At what strain along [11-20] under uniaxial stress does the volume per atom of AlGa5N6 (P31m) reach 11.43 Å³, to within 0.01 Å³? We answer this with calculations using PET-OMat-S in UPET 0.3.1. We can carry out runs at -2, -1, 0, +1 and +2 % and at no other settings.

Starting at 0 %, we find 11.56 Å³. So far the value is too high. Physics gives a clear hint here: stretching a crystal usually gives it more volume. Following that hint, we move to -1 % and obtain 11.49 Å³. By a straight-line estimate from the two latest runs, we need about -1.9 %. The closest setting is -2 %, which gives 11.43 Å³. The run at -2 %, with 11.43 Å³, meets the target, and we stop after three runs.